To find the share of Se replaced by Te at which Sb8Se5S7 (Pm) attains a band gap of 0.49 eV, within 0.02 eV, we performed a series of PBE+D3(BJ) calculations with VASP. Since runs are possible only at 0, 20, 60, 80 and 100 %, the answer is restricted to these values.

The first calculation, at 60 %, gives 0.54 eV. Being too high, this result called for a second run to establish the direction of change. At 80 %, we obtain 0.45 eV. Between the neighbouring settings 60 % and 80 % the result passes the target of 0.49 eV, yet neither setting gives a value within the tolerance, so the search concluded without a match. The nearer result belongs to 80 % (0.45 eV), and interpolating linearly suggests the target would be met at about 71 %.